Among 11 crystals that contain magnesium, one with a transverse speed of sound of 3.056 km/s to within 0.050 km/s is sought. Candidates are calculated one after another, using PBEsol in VASP 6.6.1. For each candidate, the mean atomic mass is known in advance. The values are as follows.

```
candidate              mean atomic mass (u)
MgZn3Se4 (I-42m)                      67.04
Na2MgSeS (I2_12_12_1)                 36.26
BaMg2As2 (P-3m1)                      67.16
MgZrGaRu (F-43m)                      71.58
Mg6SiGeSn (Imm2)                      40.58
Rb2BaMgP2O8 (P-3m1)                   37.32
MgZn5Te6 (Pmm2)                       93.07
Mg3Te2Se (Immm)                       67.85
CaMgSe2 (P4/mmm)                      55.58
MgHgSe2 (P-6m2)                       95.71
MgCdSe2 (P3m1)                        73.66
```

Earlier results for crystals that contain magnesium show that those with a higher mean atomic mass mostly have a lower transverse speed of sound. This guides the choice of candidates. The first calculation, for BaMg2As2, gives 2.880 km/s. The result is too low. The next candidate therefore has a lower mean atomic mass: MgZn3Se4, at 67.04 u, which gives 2.231 km/s. For MgZn3Se4, the result departs from the target instead of approaching it. This indicates that the mean atomic mass does not account for everything. The search continues nonetheless. With the value too low, the next choice is Mg6SiGeSn, whose mean atomic mass of 40.58 u is lower. The calculation gives 3.621 km/s. A straight line through the last two results places the target at a mean atomic mass of about 51.34 u. Of the remaining candidates, CaMgSe2 comes closest, at 55.58 u, and gives 3.046 km/s. The value is within the tolerance of the target, so this is the crystal that was looked for, and four runs were needed.